Adjusting strain along [0001] under uniaxial stress to reach a target uniaxial stress in NbW3S8 (P-6m2)

For NbW3S8 (P-6m2), the question is which strain along [0001] under uniaxial stress gives a uniaxial stress of −1.590 GPa, with a tolerance of 0.100 GPa. The runs use PBE+D3(BJ) in VASP. Calculations are available only at -2, -1, +1 and +2 %.

The calculation at −1 %, the first in the series, gives −0.732 GPa. So far the value is too high. It is known that more stretching needs more tensile stress, and this points to −2 % as the next setting. The calculation there gives −1.631 GPa. The result is within the tolerance, and with that the search is complete after two runs.